The question here is at which biaxial strain in the (0001) plane the density of Na5BrCl4 (R-3m) reaches 2.422 g/cm³, within 0.006 g/cm³. We'll answer it with PBEsol calculations in VASP. Keep in mind that the choices are -2.4, -1.2, 0, +1.2 and +2.4 %. We can't do a run at any other setting.

First try: +1.2 %, which gives 2.435 g/cm³. We know that stretching a crystal usually lowers its density. With the current value too high, the sensible next step is +2.4 %, and that gives 2.404 g/cm³. At this point there's nothing left to try: +1.2 % and +2.4 % are neighbours, 2.422 g/cm³ lies between their results, and both are outside the tolerance. The nearer one is +1.2 %, giving 2.435 g/cm³. A linear estimate places the target at about +1.7 %.